# Choosing among crystals that contain cadmium to match a set minimum direct gap

Which of 13 crystals that contain cadmium has a minimum direct gap of 0.46 eV, to within 0.10 eV? Calculations with RPBE in SIESTA, one candidate at a time, answer this. The crystal structures were relaxed beforehand with PBE. Below, each candidate is listed with its known mean atomic mass.

\begin{tabular}{lrr}
\hline
candidate & structure & mean atomic mass (u) \\
\hline
Mg2ZnCd4S7 & R-3m & 56.3 \\
Mg2Cd2TeSe3 & P3m1 & 79.7 \\
MgCdSe2 & P6\_3mc & 73.7 \\
BaCdSbF & P4/nmm & 97.6 \\
CdTiO3 & R-3 & 41.7 \\
BeCdHgTe3 & P3m1 & 117.5 \\
Cd3P2 & Ia-3 & 79.8 \\
Cd5Se4S & R3m & 91.0 \\
Mg3Cd3Te2SeS3 & P31m & 70.0 \\
ZnCdPb6Se8 & P2/m & 128.3 \\
Mg5CdO6 & P2/m & 27.5 \\
ScInCdO4 & R3m & 48.0 \\
Mg2ZnCdS4 & P3m1 & 44.3 \\
\hline
\end{tabular}

Among crystals that contain cadmium, a higher mean atomic mass has mostly gone with a smaller minimum direct gap in earlier results. We use this to choose the next candidate. For Mg2ZnCd4S7, the first candidate, the calculated minimum direct gap is 0.80 eV. Since the value is too high, a crystal with a higher mean atomic mass comes next. That is Mg3Cd3Te2SeS3, at 70.0 u, and it yields 1.27 eV. With Mg3Cd3Te2SeS3, the result moves further from the target rather than closer, so the mean atomic mass alone cannot guide the search. We keep going. Since the value is too high, a crystal with a higher mean atomic mass comes next. That is BaCdSbF, at 97.6 u, and it yields 0.49 eV. That matches the target of 0.46 eV, and the search stops after three runs.